### Si (diamond): adjusting share of Si replaced by Al to reach a given lattice parameter a

Target: a lattice parameter a of 5.438 Å for Si (diamond), to within 0.002 Å, by varying the share of Si replaced by Al. Calculations were done with PBEsol in Quantum ESPRESSO. Only 0, 1.85, 3.12 and 6.25 % can be used as settings for the runs.

Starting at 0 %, we obtain 5.432 Å. The opening run used the end setting and fell short. Only one side of the range is left to try, so the next run uses 3.12 %, giving 5.446 Å. From the last two runs, a linear estimate gives roughly 1.3 %. The run at 1.85 %, the closest available, yields 5.442 Å. 5.438 Å falls between the results for 0 % and 1.85 %, two adjacent settings, but neither result is within the tolerance, so no setting qualifies. The best is 1.85 %, with 5.442 Å. A straight line between them meets the target at roughly 1.1 %.

All runs are collected in the following table, in the order in which they were performed.

| share replaced (%) | a (Å) |
|---|---|
| 0 | 5.432 |
| 3.12 | 5.446 |
| 1.85 | 5.442 |